Among 10 crystals that contain manganese, a crystal is sought whose elastic constant C44 is 92.2 GPa ± 5.0 GPa. Candidates are calculated one by one with MACE-MPA-0 in MACE. Earlier calculations give the following values of volume per atom for the candidates.

```
candidate   structure  volume per atom (Å³)
Mn2FeSb         F-43m                 13.57
MnB2           P6/mmm                  7.14
MnAlFeCo        F-43m                 11.67
Mn2In8CuAg       P422                 21.50
Y2MnCrO6        P-6m2                 12.97
MnNi2Sb       Heusler                 14.11
MnMo2Si       Heusler                 13.40
MnPt        CsCl type                 15.12
Mn3Fe3Sn2       P-6m2                 14.38
SrMnSi2        I4/mmm                 20.76
```

In earlier results for crystals that contain manganese, the elastic constant C44 mostly falls as the volume per atom rises: a larger volume per atom goes with a lower elastic constant C44. The candidates are chosen accordingly.

Starting with Mn2In8CuAg, the calculated elastic constant C44 is 19.8 GPa. The result falls short of the target. The next candidate has a smaller volume per atom: MnPt (15.12 Å³), giving 114.3 GPa. The result exceeds the target. The next candidate has a larger volume per atom: SrMnSi2 (20.76 Å³), giving 32.6 GPa. The search ends without a result. From the results so far and the rule that guided the search, the wanted crystal should have a volume per atom between 15.12 Å³ and 20.76 Å³. No untried candidate lies in this range. The closest result is that of MnPt, 114.3 GPa.